# Selecting among crystals of space group I4mm by density of states near the Fermi level

Which of 15 crystals of space group I4mm has a density of states near the Fermi level of 0.478 states/eV per atom, within 0.020 states/eV per atom? We answer this by calculating the density of states near the Fermi level of one candidate after another with AM05 in SIESTA.

Values of volume per atom for all candidates, known from earlier calculations, are collected in the table below.

```
candidate  volume per atom (Å³)
WSiGe                    14.177
LaAl3Cu                  19.172
Ba4BiSb                  42.400
SrHfCuO4                 12.268
LaGa3Pt                  19.688
BaGa3Pt                  21.451
BaHfCuO4                 13.192
HfCuPbO4                 12.975
LaAl3Ag                  20.650
SrGa3Pt                  20.242
HfWSi                    16.373
LaAl3Au                  20.463
HfWSe5                   39.397
MgGa3Pt                  17.679
HfWS5                    33.803
```

The choice of candidates follows a trend from earlier results for crystals of space group I4mm: a larger volume per atom mostly comes with a higher density of states near the Fermi level. BaHfCuO4 is calculated first and gives a density of states near the Fermi level of 0.117 states/eV per atom. Since the result falls short of the target, the next candidate has a larger volume per atom. This is HfWS5 (33.803 Å³), which gives 0.468 states/eV per atom. The search is thus complete after two runs, with this crystal as the result.